We look for the share of Zn replaced by Pb at which the lattice parameter a of ZnO (zinc blende) reaches 4.60 Å, within 0.01 Å, using HSE06 in the unnamed code. The available settings are 0, 3.7, 6.25 and 12.5 %, and runs are limited to these.

The first run, at 0 %, gives 4.57 Å. Because the first run already sat at one end of the range and came out too low, the search can only move to one side. With 6.25 %, the result is 4.63 Å. A straight line through the last two runs reaches the target at about 3.1 %. The nearest available setting is 3.7 %, which gives 4.60 Å. This lies within the tolerance of the target, so the search ends after three runs.